## Which of the crystals of space group P-4m2 has the wanted mean nearest-neighbour distance

Among 12 crystals of space group P-4m2, one is wanted with a mean nearest-neighbour distance of 2.479 Å, give or take 0.020 Å. The mean nearest-neighbour distance comes from PBEsol calculations in GPAW, run for one candidate at a time.

Each candidate's mean atomic mass is already available, as listed here.

\begin{tabular}{lr}
\hline
candidate & mean atomic mass (u) \\
\hline
Pb2TeSe & 155.24 \\
ScAlP2 & 33.47 \\
HfSi5Ge6 & 62.89 \\
ScAlN2 & 24.99 \\
VAl2Mo5 & 73.08 \\
GaAu2Sn2Bi & 151.68 \\
HfAlTlBi2 & 165.56 \\
InAu2Sn2Sb & 144.66 \\
AlIn3P4 & 61.92 \\
NbPt2Mo5 & 120.35 \\
GaAu2Sn2Sb & 137.14 \\
Nb5CrGa2 & 82.00 \\
\hline
\end{tabular}

Among crystals of space group P-4m2, a higher mean atomic mass has mostly gone with a larger mean nearest-neighbour distance in earlier results. That is a useful guide for picking the next candidate.

Starting with HfAlTlBi2, the calculation gives 2.985 Å. That is above the target. Next comes Nb5CrGa2, with a lower mean atomic mass of 82.00 u, and it gives 2.581 Å. A straight line through the last two results puts the target at a mean atomic mass of about 60.90 u. Of the candidates left, AlIn3P4 comes nearest, at 61.92 u, and gives 2.480 Å. This crystal is within the tolerance, and the search is complete.